The aim is to find the biaxial strain in the (100) plane at which the mean nearest-neighbour distance of HfTi3CN3 (Amm2) reaches 2.155 Å, within 0.001 Å. This is determined by a series of PBE calculations in VASP. Within this study, a crystal can be evaluated at 0, +0.75, +1.5 and +2.25 % only.

The initial setting is 0 %. This gives 2.146 Å. The result up to this point is too low. Given that stretching a crystal usually moves its atoms apart, the setting +1.5 % is examined next. It gives 2.164 Å. A linear estimate from the last two runs places the target near +0.75 %. The closest setting available is +0.75 %, which yields 2.155 Å. The target of 2.155 Å is thereby met within the tolerance, and the search stops here.